Target: a mean nearest-neighbour distance of 1.8820 Å for CoPdO2 (R-3m), within 0.0010 Å. The thickness of a film with (11-20) faces is varied in PBEsol runs with VASP. We can run at 4.2, 5.6, 7 and 8.4 Å only.

The first run, at 4.2 Å, gives 1.8558 Å. The opening run took the outermost setting and fell short of the target. This leaves a single direction open. Moving to 7 Å gives 1.8773 Å. Still short of the target, the search goes further to 8.4 Å: 1.8823 Å. With this result inside the tolerance, the search is complete.